## Finding the pressure that gives AlB2N3 (Cm) the right lattice parameter b

Calculations with r2SCAN+rVV10 in VASP 6.6.1 are used to track down the pressure at which the lattice parameter b of AlB2N3 (Cm) comes to 7.870 Å, allowing a margin of 0.003 Å. Because runs can only be performed at 0, 3, 6 and 12 GPa, the question comes down to choosing among these settings.

A first calculation at 0 GPa yields 7.902 Å. It is known that pressure usually shortens the lattice parameters. Since the value found so far is too high, the search shifts accordingly to 6 GPa, where the result is 7.869 Å.

That falls inside the tolerance, which brings the search to a close. Between the runs, the value would hit exactly 7.870 Å at about 5.82 GPa.